A target work function among films that contain tellurium

We look for a work function of 3.333 eV, within 0.070 eV, among 11 films that contain tellurium. One crystal is calculated at a time. The method is PBEsol, and the program is the unnamed code. The following values of the mean nearest-neighbour distance were calculated earlier. There is one per candidate.

| candidate | crystal structure | film | mean nearest-neighbour distance (Å) |
|---|---|---|---|
| MnCoTeC(100) | Pmn2_1 | 8.8 Å | 2.0123 |
| YbTe(001) | – | 12 Å, Yb at the surface | 3.0443 |
| RhTe2(10-10) | CdI2 type | 10.2 Å | 2.5723 |
| Cr2Te3(11-20) | R-3 | 6.8 Å | 2.6236 |
| In3SbTe2(100) | Immm | 8.6 Å | 2.9118 |
| HfGeTe(100) | P4/nmm | 5.8 Å | 2.8111 |
| ReMoTe2S2(110) | Imm2 | 15.1 Å | 2.4615 |
| FeCoTe2(100) | Imm2 | 5.9 Å | 2.4322 |
| Y5AuTe4(001) | I4/m | 9.1 Å | 2.9158 |
| Pb3Te2S(100) | I4/mmm | 6.7 Å | 2.9762 |
| PtTeSe(010) | Cm | 5.9 Å | 2.5091 |

Among films that contain tellurium, a larger mean nearest-neighbour distance usually goes with a smaller work function. The search uses this to pick the next candidate.

Candidate one is PtTeSe(010). Its calculated work function is 5.168 eV. The value is too high. The next crystal, Pb3Te2S(100), has a larger mean nearest-neighbour distance of 2.9762 Å. The result is 4.360 eV. This is too high. So a crystal with a larger mean nearest-neighbour distance is next: YbTe(001), with 3.0443 Å. It gives 3.198 eV. The search ends here without a match. Based on the results so far and the rule that guided the search, the wanted crystal should have a mean nearest-neighbour distance between 2.9762 Å and 3.0443 Å. None of the untried candidates falls in that range. The closest result was that of YbTe(001), at 3.198 eV.